Among 12 crystals that contain gold, a crystal with a Fermi velocity of 4.66 ×10⁵ m/s, to within 0.30 ×10⁵ m/s, was sought. Candidates were calculated one after another with WC, using Elk. The crystal structures had been relaxed beforehand with PBEsol. The following table gives the mean atomic mass of each candidate, which was known before the search began.

| candidate | structure | mean atomic mass (u) |
|---|---|---|
| LiGaAuPt | F-43m | 117.18 |
| NiAu2Sn | P4/mmm | 142.84 |
| NiAu3 | Cu3Au type | 162.40 |
| AuPd | CsCl type | 151.69 |
| YAu2 | I4/mmm | 160.95 |
| AlCuAu | half-Heusler | 95.83 |
| ScAu | CsCl type | 120.96 |
| AuSn | NiAs type | 157.84 |
| Ga2Au | antifluorite | 112.14 |
| AgAu2Sn | P-6m2 | 155.13 |
| Al2Au | antifluorite | 83.64 |
| Cu3Au | Cu3Au type | 96.90 |

Earlier work on crystals that contain gold had shown a general tendency for a higher mean atomic mass to accompany a lower Fermi velocity, and the search followed this tendency.

Al2Au was calculated first, and its Fermi velocity was found to be 10.88 ×10⁵ m/s.

Being too high, the result led to the choice of AuPd, a crystal with a higher mean atomic mass of 151.69 u, which yielded 4.71 ×10⁵ m/s.

With this result the search was complete, as the crystal met the target.